This section searches 10 crystals of space group P-1 for a crystal with a maximum zone-centre phonon frequency without LO shift of 900.8 cm⁻¹, to within 20.0 cm⁻¹. Each candidate in turn is calculated in VASP 6.6.1 with PBEsol. For every candidate the mean nearest-neighbour distance is already known from earlier calculations. The table below collects these values.

| candidate | mean nearest-neighbour distance (Å) |
|---|---|
| HfTiSn2O8 | 2.00 |
| ScTaO4 | 1.98 |
| SrC2 | 1.76 |
| TiSi2GeO8 | 1.80 |
| MgAl4 | 2.84 |
| HfSi2GeO8 | 1.81 |
| ReSb4 | 2.65 |
| TiSiSn2O8 | 1.87 |
| Fe2SbAsS2 | 2.26 |
| NbAsO4 | 1.83 |

Earlier results for crystals of space group P-1 show that those with a larger mean nearest-neighbour distance mostly have a lower maximum zone-centre phonon frequency without LO shift. This trend guides the choice of candidates.

We begin with ReSb4, which gives 219.3 cm⁻¹. Being too low, the value points to a smaller mean nearest-neighbour distance. Accordingly, HfTiSn2O8 (2.00 Å) is calculated next, giving 763.7 cm⁻¹. According to a straight line through the two most recent results, the target corresponds to a mean nearest-neighbour distance of about 1.84 Å. Of the crystals not yet calculated, NbAsO4, with 1.83 Å, lies nearest, and it gives 903.5 cm⁻¹. This crystal is the one sought, and the search ends after three runs.